Biaxial strain in the (010) plane as a handle on the density of TaW2MoSe8 (Pmm2)

Here's a search for the biaxial strain in the (010) plane at which TaW2MoSe8 (Pmm2) has a density of 8.51 g/cm³ (tolerance 0.03 g/cm³). All runs are PBE+D3(BJ), done in VASP. The calculations can only be done at -2, -1, 0, +1 and +2 %. Any answer has to come from that set.

I started at 0 % and got 8.77 g/cm³. The value so far is too high. Since stretching a crystal usually lowers its density, the next setting to try is +1 %, which gave 8.63 g/cm³. A straight line through the last two runs hits the target at about +1.9 %. The nearest setting available is +2 %, which gives 8.49 g/cm³. That sits within the tolerance of the target, so no further runs are needed. Total: three runs.